The task is to find the biaxial strain in the (010) plane at which BaTi2PbO6 (Pmm2) has a volume per atom of 12.93 Å³. A deviation of 0.03 Å³ is allowed. Each run uses PBEsol in VASP. Settings in between cannot be run. The allowed settings are -1.6, -0.8, 0, +0.8 and +1.6 %.

A first run at +0.8 % gives 12.79 Å³. So far the result is too low. Since stretching a crystal usually gives it more volume, we move to +1.6 %. The result is 12.93 Å³. At +1.6 %, the result is 12.93 Å³. This lies within the tolerance. The search ends after two runs.